**Selecting one of the crystals that contain silver by its bulk modulus**

A crystal with a bulk modulus of 20.7 GPa, within 5.0 GPa, is sought among 11 crystals that contain silver. One candidate at a time is calculated with PET-OMat-S in UPET. Earlier calculations provide the formation energy for every candidate. The following table collects these values.

| candidate | formation energy (eV/atom) |
|---|---|
| AgAu5Pt6 (I4mm) | -0.01 |
| LiZn3Ag4 (Im-3m) | -0.13 |
| TiAl2Ag (Heusler) | -0.09 |
| AgAuSn8 (C222) | -0.03 |
| Ni3Ag2Ru5 (Cmmm) | 0.45 |
| Cu2Ag3PdSn2 (Pm) | -0.06 |
| CoNiCuAgSn4 (Pm) | -0.06 |
| Ni2Cu3AgSn2 (Pmm2) | 0.01 |
| Ca3Ag3BiP2 (P-6) | -0.65 |
| Ag2SiTe3 (Cmc2_1) | -0.08 |
| Rb3Ag3As2 (R-3m) | -0.34 |

Earlier results for crystals that contain silver show that those with a higher formation energy mostly have a higher bulk modulus. This guides the choice among the candidates.

Starting with TiAl2Ag, the result is 98.0 GPa. Since the value is too high, Rb3Ag3As2 is taken next for its lower formation energy of -0.34 eV/atom. The result is 18.6 GPa. This crystal meets the target within the tolerance. The search is complete.